### A survey of crystals that contain lithium for a prescribed maximum zone-centre phonon frequency without LO shift

The search covers 11 crystals that contain lithium, of which one with a maximum zone-centre phonon frequency without LO shift of 342.8 cm⁻¹, to within 10.0 cm⁻¹, is required. Each candidate is calculated individually with PET-OMAD-S in UPET.

For each candidate, the mean nearest-neighbour distance has been determined in earlier calculations. These values are collected below.

```
candidate   structure  mean nearest-neighbour distance (Å)
LiInO2       I4_1/amd                               2.1712
Sr2LiCBr       P4/mmm                               2.5837
LiMgCdPd        F-43m                               2.7760
KLi3H8N4          I-4                               1.3356
LiY3Mg3Ag2       Amm2                               2.8992
LiIn2       CdI2 type                               2.9631
LiGaAs       P6_3/mmc                               2.6893
BaLi3GaTe4      P-43m                               2.7984
Li3V3SeS5          Cm                               2.3570
LiIn2Ge         F-43m                               3.0291
LiMgN            Pnma                               2.1007
```

For crystals that contain lithium, earlier results suggest that a larger mean nearest-neighbour distance usually accompanies a lower maximum zone-centre phonon frequency without LO shift, and the candidates are chosen with this in mind.

The search begins with LiGaAs, whose maximum zone-centre phonon frequency without LO shift is calculated to be 380.4 cm⁻¹.

This result is too high, so a crystal with a larger mean nearest-neighbour distance is taken next: BaLi3GaTe4, with a mean nearest-neighbour distance of 2.7984 Å. It gives 346.4 cm⁻¹.

Accordingly, this is the crystal that was looked for, and no further candidates need be examined.